Search among films that contain nickel for a target work function

Which of 11 films that contain nickel has a work function of 4.61 eV, within 0.03 eV? To answer this, I calculated the work function of one candidate after another with r2SCAN in the unnamed plane-wave code.

The table below gives the mean nearest-neighbour distance of every candidate, taken from earlier calculations.

| candidate | crystal structure | film | mean nearest-neighbour distance (Å) |
|---|---|---|---|
| Ba3Ni3Cl4F14(11-20) | – | 11 Å, Cl at the surface | 2.02 |
| CoNi2Si6(100) | I4/mmm | 7.6 Å | 2.30 |
| Ni3Te2(100) | P2_1/m | 12.2 Å | 2.50 |
| Al6Ni2CuPt(11-20) | P3m1 | 8.2 Å | 2.42 |
| VNi2(100) | Immm | 5.0 Å | 2.39 |
| NbNi4P2(001) | P4_2/mnm | 3.5 Å | 2.28 |
| Al2NiPt(100) | I4/mmm | 4.1 Å | 2.48 |
| Ni2Cu5(110) | – | 9 Å, Ni at the surface | 2.43 |
| InNi3(0001) | P6_3/mmc | 4.2 Å | 2.46 |
| CoNiSiGe(010) | Pmn2_1 | 10.5 Å | 2.29 |
| Th3HfNi4(100) | – | 14 Å, Hf at the surface | 2.69 |

To choose among the candidates, I relied on earlier results for films that contain nickel: in these, the work function is mostly smaller where the mean nearest-neighbour distance is larger.

The work function of Ni3Te2(100), the first candidate, is 4.43 eV. Because this is too low, I picked InNi3(0001) next, with a smaller mean nearest-neighbour distance (2.46 Å). The calculation yields 4.59 eV. This crystal is therefore the one I was looking for.